## Choosing among crystals of space group R-3m that contain germanium to match a set elastic constant C33

Which of 14 crystals of space group R-3m that contain germanium has an elastic constant C33 of 57 GPa, to within 10 GPa? Calculations with MACE-MPA-0 in MACE, one candidate at a time, answer this.

Earlier calculations provide the mean nearest-neighbour distance for every candidate, shown here.

```
candidate	mean nearest-neighbour distance (Å)
Ge2SeS	2.7597
Al4Ge	2.4778
Mg3ZnGe2O8	1.8934
Pd5Ge2	2.5478
Ge3Sn3N8	1.9977
SiGe	2.3995
Ge3Sn3As8	2.6035
Co3Ge2Se2	2.4045
CoNiGe4	2.4578
GeSb2Te2Se2	2.8808
Hf3Ge3N8	1.9905
Ge3Sn3P8	2.4741
Si3Ge	2.3810
Ge7Se5S2	2.7882
```

Earlier results for crystals of space group R-3m that contain germanium show that those with a larger mean nearest-neighbour distance mostly have a lower elastic constant C33, which guides the choice.

The first candidate is Mg3ZnGe2O8, and its elastic constant C33 comes out as 288 GPa.

The result is too high. Choosing a larger mean nearest-neighbour distance, we take Pd5Ge2, whose mean nearest-neighbour distance is 2.5478 Å, and get 113 GPa.

The linear estimate from the last two results is a mean nearest-neighbour distance of about 2.7572 Å. The closest remaining candidate is Ge2SeS, at 2.7597 Å, which gives 90 GPa.

Since the value is too high, a crystal with a larger mean nearest-neighbour distance comes next. That is GeSb2Te2Se2, at 2.8808 Å, and it yields 56 GPa.

That matches the target of 57 GPa, and the search stops after four runs.